We wish to determine the biaxial strain in the (0001) plane that brings the mean nearest-neighbour distance of InGeTe3 (R-3) to 2.5908 Å, to within 0.0020 Å. The calculations are made in VASP with HSE06+D3. Only the settings -4.5, -3, -1.5 and 0 % are available for the calculations.

At 0 %, the calculated value is 2.6244 Å. Our result is too high, and we use what is known to decide the next step. As stretching a crystal usually moves its atoms apart, the appropriate setting is -3 %. With it we obtain 2.6018 Å. If we draw a straight line through the last two runs, it meets the target at roughly -4.5 %. We therefore take the nearest available setting, -4.5 %, and obtain 2.5913 Å. With this result the target is met within the tolerance. In total the search required three runs.